Goal: a work function of 4.59 eV, within 0.02 eV, among 8 films with (11-20) faces that contain rhodium. Method PBE, program Quantum ESPRESSO, one crystal per run. Earlier calculations give the following mean nearest-neighbour distance for the candidates.

| candidate | crystal structure | film | mean nearest-neighbour distance (Å) |
|---|---|---|---|
| Rh2Mo(11-20) | – | 8 Å, Mo at the surface | 2.599 |
| PtRh(11-20) | R-3m | 5.5 Å | 2.631 |
| CuRh(11-20) | WC type | 5.3 Å | 2.550 |
| Rh(11-20) | hcp | 6.8 Å | 2.620 |
| CoRh(11-20) | R-3m | 4.0 Å | 2.439 |
| CoRh2(11-20) | – | 8 Å, Co at the surface | 2.495 |
| PdRh2(11-20) | – | 8 Å, Pd at the surface | 2.674 |
| RhRu(11-20) | R-3m | 6.7 Å | 2.572 |

Previous results for films with (11-20) faces that contain rhodium: larger mean nearest-neighbour distance, mostly larger work function. Used to order the candidates.

1. Began with RhRu(11-20), which gives 4.39 eV.
2. Below target, so larger mean nearest-neighbour distance next: Rh(11-20), mean nearest-neighbour distance 2.620 Å, gives 4.57 eV.

Accepted as the crystal looked for. Total: two runs.